The aim is to locate the strain along [010] under uniaxial stress for which the mean nearest-neighbour distance of B2PN (Cm) comes to 1.6124 Å within 0.0010 Å, using PBE+D3(BJ) in Quantum ESPRESSO. Runs are only possible at -1.5, -0.75, 0, +0.75 and +1.5 %, so the answer has to come from one of those settings.

Starting at 0 %, the calculation yields 1.6102 Å. The value so far is too low, and since stretching a crystal usually moves its atoms apart, the next setting to try is +1.5 %, which gives 1.6203 Å. The target lies between the results at 0 % and +1.5 %, so the next run is at +0.75 %, in between, and it gives 1.6151 Å. The search ends without a match. Between 0 % and +0.75 %, two adjacent settings, the result passes through 1.6124 Å, but neither falls within the tolerance. The nearer of the two is 0 %, giving 1.6102 Å, and a linear estimate places the target near +0.34 %.

Here is the full list of runs, in the same order as I went through them above.

| strain (%) | mean nearest-neighbour distance (Å) |
|---|---|
| 0 | 1.6102 |
| 1.5 | 1.6203 |
| 0.75 | 1.6151 |